# Search over number of layers for a target ionisation energy of WSe2 (P6_3/mmc)

Calculations with HSE06 in VASP 6.6.1 were used to find at which number of layers the ionisation energy of WSe2 (P6_3/mmc) came to 5.50 eV, within 0.01 eV. Before these calculations, all structures were relaxed with PBE+D3(BJ). The settings open to the runs were limited to 1, 2, 3 and 4 layers.

A first run was made at 4 layers, giving 5.23 eV. The value from the first run, made at the edge of the available settings, was too low. This left settings on one side only. 2 layers came next and gave 5.36 eV. The last step went the right way but not far enough, so the next run was at 1 layer, further on. It gave 5.50 eV. This met the target within the tolerance. In all, three runs were made.